## Finding the share of S replaced by I that gives CdZnS2 (P3m1) the wanted lattice parameter c

The task is to find the share of S replaced by I that brings the lattice parameter c of CdZnS2 (P3m1) to 6.6360 Å, within 0.0200 Å, using PBEsol in VASP. Here the choice is fixed in advance: a run is possible at 0, 5.56, 12.5 and 25 % and at no other setting.

The first run, at 5.56 %, gives 6.5819 Å. This falls short of the target. One result alone doesn't tell us which way to go, so a second run at 0 % follows and gives 6.5312 Å. Drawing a straight line through these two points, the target falls at roughly 11.5 %. We go to 12.5 %, the closest setting we can use, and get 6.6240 Å. Close enough to 6.6360 Å, and the search ends after three runs.